For Si (diamond), find the share of Si replaced by Ge that gives a density of 2.2 g/cm³, to within 0.2 g/cm³. You compute each setting with Tersoff in LAMMPS 22 Jul 2025. For this task, you pick your runs from 0, 12.5, 50, 75 and 100 % and from nothing else.

Run one uses 75 % and returns 4.7 g/cm³.

This lies too high. To learn which way the value moves, a second run at 12.5 % follows, giving 2.7 g/cm³.

The last step went the right way but not far enough, so the next run goes further, to 0 %. It gives 2.3 g/cm³.

This lies within the tolerance, so the search stops.

The following table gathers the runs described above, in the order in which they ran.

| share replaced (%) | density (g/cm³) |
|---|---|
| 75 | 4.7 |
| 12.5 | 2.7 |
| 0 | 2.3 |